### Finding a crystal with a chosen minimum direct gap among crystals of 5 elements

The question is which of 11 crystals of 5 elements has a minimum direct gap of 1.50 eV, to within 0.20 eV. To answer it, we calculate the minimum direct gap candidate by candidate, using rSCAN in GPAW. A different method, PBE, was used earlier to relax the crystal structures. Here is the mean atomic mass of each candidate, which is already known:

<table>
<tr><th>candidate</th><th>structure</th><th>mean atomic mass (u)</th></tr>
<tr><td>Al2In2SbAs2P</td><td>C2</td><td>73</td></tr>
<tr><td>Al3Ga3Bi2Sb3As</td><td>Cm</td><td>96</td></tr>
<tr><td>Li2CuTeS3I</td><td>Cm</td><td>54</td></tr>
<tr><td>CuAg2TeS3I</td><td>Cm</td><td>79</td></tr>
<tr><td>CuAu2TeS3I</td><td>Cm</td><td>101</td></tr>
<tr><td>Cs2SnPbICl5</td><td>Pmmm</td><td>90</td></tr>
<tr><td>Na2LiGa3Se3S3</td><td>P31m</td><td>50</td></tr>
<tr><td>Li2Al2SiGe3O12</td><td>P1</td><td>25</td></tr>
<tr><td>Tl2SnPbICl5</td><td>Pmmm</td><td>104</td></tr>
<tr><td>Ga2In2SbAs2P</td><td>C2</td><td>84</td></tr>
<tr><td>BaNa2MgP2O8</td><td>P-3</td><td>28</td></tr>
</table>

For crystals of 5 elements, a higher mean atomic mass mostly goes with a smaller minimum direct gap, as earlier results show. That helps us decide which candidate to try.

First we calculate BaNa2MgP2O8 and get a minimum direct gap of 6.02 eV. Since the result is too high, the next candidate should have a higher mean atomic mass. We take Al3Ga3Bi2Sb3As (96 u) and get 0.29 eV. With a straight line through the last two results, the target should be at a mean atomic mass of about 82 u. Nearest to that among the rest is Ga2In2SbAs2P, at 84 u, which gives 0.21 eV. This time the rule of thumb did not work: the result for Ga2In2SbAs2P moved away from the target. Other things besides the mean atomic mass matter, and the search goes on. To bring the value up, we go to a crystal with a lower mean atomic mass: Al2In2SbAs2P, at 73 u. This gives 0.96 eV. That is too low, so next we try a crystal with a lower mean atomic mass: Li2CuTeS3I, whose mean atomic mass is 54 u. It gives 1.51 eV. This crystal matches the target of 1.50 eV, so we are done after five runs.